NiCuTe2 (P-3m1): the thickness of a film with (10-10) faces that gives the wanted work function

At which thickness of a film with (10-10) faces does the work function of NiCuTe2 (P-3m1) come to 4.807 eV, within 0.010 eV? This is determined with PBE in VASP. Calculations are available for 3.6, 7.2, 10.8 and 14.3 Å only.

The search is started at 3.6 Å, which gives 4.516 eV. Since the value at the extreme setting was already too low, the search is limited to the settings on one side. 10.8 Å is tried next and gives 4.776 eV. The last step went the right way but not far enough, so 14.3 Å, further on, is tried next. It gives 4.802 eV. This is within the tolerance, and the search is ended.